### Tuning the maximum zone-centre phonon frequency without LO shift of Cd2SeS (P-6m2) by biaxial strain in the (0001) plane

At which biaxial strain in the (0001) plane does the maximum zone-centre phonon frequency without LO shift of Cd2SeS (P-6m2) reach 206.4 cm⁻¹, within 0.7 cm⁻¹? We answered this with calculations using PBEsol in Quantum ESPRESSO. The available runs are restricted to -1.2, 0, +1.2 and +2.4 %, and intermediate settings were not computed.

Starting at 0 %, we obtain 211.5 cm⁻¹.

Since the value is too high and one run cannot tell which way to go, we checked −1.2 % as well and found 216.5 cm⁻¹.

The last two runs, joined by a straight line, suggest roughly +1.2 %, and the nearest setting we could use, +1.2 %, yields 206.5 cm⁻¹.

The result falls within the tolerance, so no further runs are needed. In total the search took three runs.